Target: a transverse strain of -0.26 % for TiNbN2 (P4/mmm), with a tolerance of 0.03 %. We vary the strain along [001] under uniaxial stress and calculate each case with SCAN in VASP. Any run has to use one of -1.6, -0.8, +0.8 and +1.6 %. Settings in between are not available.

We start at -0.8 % and get 0.18 %. The value so far is too high. Since a crystal that is stretched in one direction usually shrinks across it, the next setting to try is +0.8 %, and it gives -0.17 %. That step went the right way but not far enough, so we go on to +1.6 %. It gives -0.32 %. The two neighbouring settings +0.8 % and +1.6 % give results on either side of -0.26 %, and both are outside the tolerance. +1.6 % is the nearer of the two, with -0.32 %. If we connect the two results with a straight line, it meets -0.26 % at about +1.28 %.